Goal: find, among 13 crystals of space group P-6m2 that contain silver, a crystal with an elastic constant C33 of 331 GPa, within 6 GPa. We run PET-OMat-S in UPET 0.3.1 on one candidate at a time.

Here is the formation energy of each candidate, from earlier calculations:

| candidate | formation energy (eV/atom) |
|---|---|
| Ag2AuPd | -0.0590 |
| Ba2AgAuP2 | -0.8138 |
| Sr2AgAuSb2 | -0.8104 |
| Al2NiAgSn2 | 0.0787 |
| In2Ag3Au3 | -0.1151 |
| Co6NiAg | 0.1759 |
| Sr2AgPtAs2 | -0.8842 |
| Al2NiAg | -0.2569 |
| LaZnAg | -0.3528 |
| Ag3Au3Sb2 | 0.0090 |
| AgAu2Sb | 0.0225 |
| GaAg6Sn | -0.0099 |
| CdNi2Ag2Ge | 0.0621 |

For crystals of space group P-6m2 that contain silver, a higher formation energy has mostly gone with a higher elastic constant C33 in earlier results, so that's a useful guide here. The first candidate is Sr2AgAuSb2, which gives 50 GPa. This is too low. A crystal with a higher formation energy is next. This is Al2NiAgSn2, with a formation energy of 0.0787 eV/atom. It gives 75 GPa. Since the result is below the target, we pick Co6NiAg with its higher formation energy of 0.1759 eV/atom. That gives 330 GPa. That matches the target of 331 GPa within the tolerance, so this crystal is the one we wanted.